# Au2Bi (cubic Laves): finding the pressure that gives the wanted mean nearest-neighbour distance

At what pressure does the mean nearest-neighbour distance of Au2Bi (cubic Laves) come to 2.966 Å within 0.002 Å? I determined this with PBEsol calculations in GPAW 26.7.0. The available runs cover 0, 2, 4 and 6 GPa and nothing in between.

Starting at 0 GPa, I obtain 2.980 Å.

With the value too high, I used what is known from physics: pressure usually brings the atoms closer together. That pointed me to 2 GPa, and the run gave 2.965 Å.

This result meets the target within the tolerance, and two runs were enough.